Which of 10 films that contain selenium has an electron affinity of 3.724 eV, to within 0.090 eV? To find out, the electron affinity is calculated for one candidate at a time with r2SCAN in VASP. Here are the candidates alongside their band gap, as found in earlier calculations.

```
candidate,crystal structure,film,band gap (eV)
ZnSe(11-20),wurtzite,8.1 Å,2.7
RuPSe(010),P2_1/c,5.9 Å,0.3
Zn2CdSeS2(100),I-4m2,7.9 Å,2.3
Lu2Se3(010),Immm,5.5 Å,2.3
Na4SeS(101),P4/mmm,15.3 Å,2.8
ZnCdSe2(11-20),R3m,6.2 Å,2.1
ZrSe2(100),Pca2_1,6.7 Å,1.1
MgSe(110),zinc blende,4.2 Å,3.7
MgBeSe2(11-20),P3m1,9.7 Å,3.6
ZnIn2Se4(101),I-42m,15.3 Å,1.3
```

Looking at earlier results for films that contain selenium, a larger band gap generally comes with a smaller electron affinity. This trend, limited to films that contain selenium, shapes the search.

For ZnCdSe2(11-20), the first crystal calculated, the electron affinity is 3.833 eV. Too high, so we turn to a larger band gap, choosing Lu2Se3(010) (2.3 eV), which gives 3.674 eV. With that result, the search has found its crystal, after two runs.